## Screening crystals of three elements by Debye temperature

Among 13 crystals of three elements, I want one whose Debye temperature is 290.0 K, within 20.0 K. I run r2SCAN in VASP 6.6.1, one candidate after another.

From previous calculations, the candidates have the following volumes per atom:

\begin{tabular}{lrr}
\hline
candidate & structure & volume per atom (Å³) \\
\hline
LaIn2Sn & P4/mmm & 27.27 \\
AlInO3 & R3c & 10.18 \\
AlGa2N3 & P3m1 & 11.10 \\
TiAlNi2 & Heusler & 12.50 \\
HfGeO4 & P-42\_1m & 10.88 \\
Si2GeSn & Fmm2 & 25.39 \\
Sn3PbS4 & Pm-3m & 25.07 \\
TaMo3C4 & Pm-3m & 10.57 \\
NbAlO4 & P2/c & 10.02 \\
CsGaCl3 & cubic perovskite & 27.24 \\
Zr3HfN4 & Pm-3m & 11.92 \\
TiGe2O6 & C2 & 15.08 \\
AlTlSb2 & P-4m2 & 33.15 \\
\hline
\end{tabular}

Among crystals of three elements, a larger volume per atom has mostly gone with a lower Debye temperature in earlier results. This guides my choice.

LaIn2Sn comes first. It gives 212.2 K.

Below target. The next choice is Sn3PbS4, with a smaller volume per atom of 25.07 Å³, giving 268.1 K.

That is below the target. Next is TiGe2O6, with a smaller volume per atom of 15.08 Å³. Result: 287.5 K.

This crystal meets the target. Done after three runs.